In this example, the question is which of 8 crystals of space group Pm has a minimum optical phonon frequency of 74.5 cm⁻¹, within 3.0 cm⁻¹. We calculate the minimum optical phonon frequency for one candidate at a time, using PBE in the unnamed plane-wave code.

Since the bulk modulus of each candidate was calculated earlier, we can list it right away:

```
candidate,bulk modulus (GPa)
Al3Ga3Ni2Pt2,132.9
Mg2ZnCdTe4,35.9
Ni3PtSi3Ge,158.3
Mg2ZnCdSe4,47.0
Mg2ZnCdS4,57.3
AlGa2As2N,79.9
KNaH2S2,9.6
YAlGa2N4,148.3
```

Earlier results for crystals of space group Pm show that those with a higher bulk modulus mostly have a higher minimum optical phonon frequency. We can use this to guide the choice.

1. To start, we calculate Ni3PtSi3Ge and obtain 107.9 cm⁻¹.
2. That is too high, so next is a crystal with a lower bulk modulus: AlGa2As2N, at 79.9 GPa. It gives 60.8 cm⁻¹.
3. Because the result is too low, we choose Al3Ga3Ni2Pt2, whose bulk modulus of 132.9 GPa is higher. Its result is 72.5 cm⁻¹.

This is the crystal we were looking for, so the search is finished.